Among 11 films with (010) faces that contain germanium, which one has an ionisation energy equal to 4.432 eV, to within 0.060 eV? We answer this by calculating the ionisation energy of candidates in turn, using PBEsol in VASP 6.6.1. For each candidate the band gap has been calculated before, and the values are listed in the table.

| candidate | crystal structure | film | band gap (eV) |
|---|---|---|---|
| SiGeO4(010) | Pc | 7.1 Å | 3.01 |
| Ge5Te3S2(010) | Cm | 6.0 Å | 0.51 |
| GePbSeS(010) | Pmn2_1 | 11.5 Å | 0.62 |
| Si3Ge(010) | Imm2 | 12.8 Å, H-capped | 0.50 |
| Ge2SeS(010) | Cm | 9.6 Å | 0.55 |
| Ge2TeS(010) | Cm | 11.9 Å | 0.68 |
| Si4GeC3(010) | Cm | 8.0 Å | 0.53 |
| Si2Ge3C(010) | Cm | 7.2 Å | 0.17 |
| GeSnN2(010) | Ima2 | 3.8 Å | 0.87 |
| GeSnTe2(010) | Cm | 4.3 Å | 0.47 |
| Si2GeN4(010) | P2_1/m | 4.5 Å | 0.70 |

Previous results for films with (010) faces that contain germanium suggest that a larger band gap generally accompanies a higher ionisation energy. The choice of candidate is guided by this.

1. Take Ge2TeS(010) first. Its calculated ionisation energy is 4.800 eV.
2. To bring the value down, we move to GeSnTe2(010), whose band gap of 0.47 eV is smaller. Its result is 4.416 eV.

That matches the target of 4.432 eV, so this crystal is the one sought.